### Crystals that contain nickel with a chosen maximum zone-centre phonon frequency without LO shift

The aim is to find, among 12 crystals that contain nickel, a crystal whose maximum zone-centre phonon frequency without LO shift is 238.85 cm⁻¹, to within 10.00 cm⁻¹. Candidates are calculated one after the other using r2SCAN in VASP 6.6.1. For each candidate, the mean nearest-neighbour distance is known from earlier calculations:

| candidate | structure | mean nearest-neighbour distance (Å) |
|---|---|---|
| YNiBi | half-Heusler | 2.7956 |
| NiPd | CsCl type | 2.5635 |
| ThNiSn | half-Heusler | 2.8412 |
| NiAs2 | fluorite | 2.5187 |
| NiPdO2 | R-3m | 1.9428 |
| NiSb2 | Pnnm | 2.5377 |
| Co3NiSi4 | R3 | 2.3029 |
| MnNi | CsCl type | 2.5271 |
| InNi4Ge3 | Im-3m | 2.5849 |
| ScNiAs | half-Heusler | 2.5111 |
| Ni2CN | P4/mmm | 2.0120 |
| NiSe | NiAs type | 2.4851 |

For crystals that contain nickel, earlier results point to a simple pattern: the mean nearest-neighbour distance and the maximum zone-centre phonon frequency without LO shift tend to move in opposite directions. A larger mean nearest-neighbour distance mostly means a lower maximum zone-centre phonon frequency without LO shift, and the choice follows from that. The search starts with Ni2CN, which gives 318.51 cm⁻¹. That is too high, so the next candidate has a larger mean nearest-neighbour distance: Co3NiSi4, with 2.3029 Å. It gives 439.01 cm⁻¹. The result for Co3NiSi4 moved away from the target, against the rule of thumb, so the mean nearest-neighbour distance is not all that counts. The search goes on. To bring the value down, a crystal with a larger mean nearest-neighbour distance is needed. YNiBi, with a mean nearest-neighbour distance of 2.7956 Å, gives 180.77 cm⁻¹. A straight line through the last two results puts the target at a mean nearest-neighbour distance of about 2.6848 Å. Of the candidates left, InNi4Ge3 comes nearest, at 2.5849 Å, and gives 243.92 cm⁻¹. This crystal is within the tolerance, and the search is complete.